At which biaxial strain in the (11-20) plane does the volume per atom of In6SbAs5 (P3m1) come to 28.74 Å³, within 0.08 Å³? We answer this with PBEsol calculations in VASP. Calculations are available only at -4.5, -3, -1.5 and 0 %.

Starting at −3 %, we obtain 28.24 Å³. The value so far is too low. Since stretching a crystal usually gives it more volume, the next run used 0 %, which gave 29.29 Å³. Drawing a straight line through the last two results gives about −1.6 % for the target. At −1.5 %, the nearest setting available, the result is 28.76 Å³. This value falls within the tolerance, and no further runs are needed.